The aim is to find, among 14 sheets that contain selenium, a crystal whose minimum direct gap equals 2.6 eV to within 0.1 eV. Candidates are evaluated successively by optB88-vdW calculations with CP2K. Previously calculated values of the mean nearest-neighbour distance are available for all candidates and are reported in the table that follows.

\begin{tabular}{lrr}
\hline
candidate & form & mean nearest-neighbour distance (Å) \\
\hline
WTeSe & single layer & 2.6377 \\
W2TeSe3 & single layer & 2.5917 \\
Zr2HfTiSe8 & single layer & 2.6436 \\
Ge2SeS & 2 layers & 2.5145 \\
SnSeS & single layer & 2.6834 \\
GeSe & single layer & 2.5842 \\
PtSeS & 3 layers & 2.4729 \\
W2Se3S & single layer & 2.4920 \\
Hf3Te2Se3S & single layer & 2.6818 \\
Al2SeS & 2 layers & 2.4012 \\
HfSe2 & 4 layers & 2.6816 \\
Bi5SbSe9 & single layer & 2.9126 \\
MoSeS & single layer & 2.4836 \\
InSbTe2Se & single layer & 2.9799 \\
\hline
\end{tabular}

For sheets that contain selenium, prior data suggest that the mean nearest-neighbour distance and the minimum direct gap move in opposite directions: a larger mean nearest-neighbour distance mostly coincides with a smaller minimum direct gap. This relation is used to guide the search. The search starts with W2TeSe3, which gives 1.4 eV. The result being too low, the search proceeds to Al2SeS, whose mean nearest-neighbour distance of 2.4012 Å is smaller. It returns 2.6 eV. With this result, the desired crystal has been found after two runs in total.